Here the task is to find the share of S replaced by P that brings the lattice parameter c of PtS (P4_2/mmc) to 6.066 Å, with a tolerance of 0.008 Å. The runs are done with PBEsol in VASP. Keep in mind that the only settings I am able to compute are 0, 6.25, 12.5 and 25 %.

My first calculation is at 6.25 %. It gives 6.110 Å. The result lies above the target, and a second run is needed to find the direction. At 25 % it comes out at 6.233 Å. The direction was wrong, so I turn round and go to 0 %. This gives 6.068 Å. This is near enough to 6.066 Å, and the search is finished.